Screening crystals of four elements for a given band gap

Which of 10 crystals of four elements has a band gap of 3.495 eV, within 0.100 eV? We answer this by calculating the band gap of one candidate after another with HSE06 in VASP 6.6.1. All structures used here were relaxed beforehand with r2SCAN.

The mean atomic mass of each candidate is already known and is listed below.

| candidate | mean atomic mass (u) |
|---|---|
| SiGeSn2O8 (C2/m) | 39 |
| YAlIn2N4 (Pmm2) | 50 |
| CuAg5As2S8 (C2) | 63 |
| Mg2ZnCdTe4 (P3m1) | 92 |
| Al2InAsP2 (I-4m2) | 51 |
| Ba2GePbO6 (P4/mmm) | 65 |
| BiSbSeO2 (Cmmm) | 88 |
| Al4Ag3AuO8 (Imm2) | 47 |
| Sr2HfTiO6 (Fm-3m) | 50 |
| Na4CuPdF8 (P-1) | 30 |

Earlier results for crystals of four elements show that those with a higher mean atomic mass mostly have a smaller band gap. This guides the choice of candidates.

Ba2GePbO6 is calculated first and gives a band gap of 0.000 eV. Being below the target, the result calls for a lower mean atomic mass. The next candidate, Na4CuPdF8 at 30 u, gives 3.437 eV. This matches the target of 3.495 eV, so the search ends with this crystal.